At what share of Nb replaced by Mo does the density of states near the Fermi level of Ta2Nb3WC3N3 (P31m) come to 0.266 states/eV per atom, within 0.009 states/eV per atom? I answered this with r2SCAN calculations in GPAW 26.7.0. In practice, runs were possible at the following settings and no others: 0, 33.3, 66.7 and 100 %.

I started at 66.7 %, which gives 0.247 states/eV per atom. This is too low, and one run does not show which way to go, so a second run was made at 0 %. It gives 0.352 states/eV per atom.

The target is bracketed by the runs at 0 % and 66.7 %, and the run at 33.3 %, in between, gives 0.291 states/eV per atom. Although 0.266 states/eV per atom falls between the results for the adjacent settings 33.3 % and 66.7 %, neither result is within the tolerance, so no suitable setting was found. The best available is 66.7 %, which gives 0.247 states/eV per atom. A linear estimate between the two places the target at about 52 %.

A summary of each run, in the sequence in which they were made, is given in the table below.

| share replaced (%) | DOS within 0.4 eV of the Fermi level (states/eV per atom) |
|---|---|
| 66.7 | 0.247 |
| 0 | 0.352 |
| 33.3 | 0.291 |